The aim was to find, among 11 sheets that contain bromine, a crystal with an electron affinity of 4.12 eV within 0.06 eV. Calculations used PBEsol in GPAW, one candidate after another.

The candidates and their mean nearest-neighbour distance, taken from earlier calculations, are given below.

```
candidate,mean nearest-neighbour distance (Å)
NiBr2,2.50
LiSbBr4,2.76
GeBr2,2.80
CrGaBr6,2.49
ScSb2Se4Br,2.63
BiSbI2Br4,2.87
BiSbBr6,2.82
ZnSiBr6,2.43
Mg2Br3Cl,2.59
CoBr2,2.53
CrCoS2Br2,2.32
```

Earlier results for sheets that contain bromine show that those with a larger mean nearest-neighbour distance mostly have a smaller electron affinity. We used this to guide the choice.

1. CrGaBr6 was calculated first. It gives 4.81 eV.
2. To lower the result, we chose ScSb2Se4Br, whose mean nearest-neighbour distance is larger (2.63 Å). This gives 4.31 eV.
3. The result exceeds the target. GeBr2, with its larger mean nearest-neighbour distance of 2.80 Å, gives 4.15 eV.

The result is within the tolerance, so the search ends with this crystal after three runs.